## Crystals of three elements: screening by density

This record asks which of 12 crystals of three elements has a density of 6.9 g/cm³, to within 0.3 g/cm³. The density is calculated for one candidate at a time with PBEsol in Quantum ESPRESSO 7.5. The candidates and their previously known mean atomic mass are listed here.

```
candidate	structure	mean atomic mass (u)
SrLaCd4	F-43m	112.7
Si3Ge3Sn2	R3m	67.4
ZrWGe	Ima2	115.9
Rb3Ca2Cl7	I4/mmm	48.7
TlCu7O4	C2/m	59.4
Fe7Pd6Pt	P4/mmm	87.5
Mn2CoO3	Immm	36.1
Ti3InN	Pm-3m	54.5
Ti2ZnNi	P4/mmm	55.0
GaInN2	I-42d	53.1
Bi2TeO2	I4/mmm	115.5
Ga3AsP2	P3m1	57.7
```

Earlier work on crystals of three elements suggests that their mean atomic masses and densities mostly rise together, a higher mean atomic mass going with a higher density. That guided the selection here.

The search begins with Ti3InN, whose density comes out at 6.3 g/cm³. With the result too low, the next choice is TlCu7O4, which has a higher mean atomic mass (59.4 u). The calculation gives 7.0 g/cm³. The result lies within the tolerance, which makes this the crystal being looked for.